Selecting from crystals of four elements by maximum zone-centre phonon frequency without LO shift

We seek, among 12 crystals of four elements, a crystal whose maximum zone-centre phonon frequency without LO shift is 794 cm⁻¹ to within 20 cm⁻¹. Each candidate is calculated in turn using SevenNet-l3i5 in SevenNet. The mean nearest-neighbour distance of each candidate is known from earlier calculations and is listed below.

```
candidate          mean nearest-neighbour distance (Å)
Al2Ga2GeO8 (Cm)                                  1.844
Li2NbBiO6 (P4/m)                                 2.099
Na4SrCS (P-6m2)                                  2.691
In2CdTe2Se2 (C2)                                 2.715
Ba2TiNbO6 (Fm-3m)                                2.209
Nb3Al2W3C4 (P3m1)                                2.253
Al2Ga3AsP4 (Imm2)                                2.388
NaSc2NbO6 (P4mm)                                 2.024
MgScInC (P-6m2)                                  2.507
Mg3Si2GeP6 (C2)                                  2.339
TiCoSi3Ge (C2)                                   2.504
KLuSn2O6 (Amm2)                                  2.136
```

For crystals of four elements, earlier results indicate that the maximum zone-centre phonon frequency without LO shift is mostly lower where the mean nearest-neighbour distance is larger. The choice of candidates follows this trend.

The first run concerns Nb3Al2W3C4 and gives 633 cm⁻¹. This is too low, so a crystal with a smaller mean nearest-neighbour distance is tried next: NaSc2NbO6, whose mean nearest-neighbour distance is 2.024 Å. It gives 806 cm⁻¹. The condition is satisfied, and the search is complete after two runs.